Calculations with PBEsol in GPAW are used to find the biaxial strain in the (001) plane at which the strain normal to the plane of GeSn (zinc blende) equals 3.015 % within 0.300 %. Runs are restricted to -3, -1.5, +1.5 and +3 %, and the search is confined to these settings.

The first run, at +1.5 %, gives -1.396 %. It is known that a crystal that is stretched in a plane usually gets thinner across it. Because the current value is too low, the next run used -1.5 % and obtained 1.399 %. The last two runs, joined by a straight line, point to about -3.2 %. At -3 %, the nearest available setting, the result is 2.812 %. This is within the tolerance. The search is complete after three runs.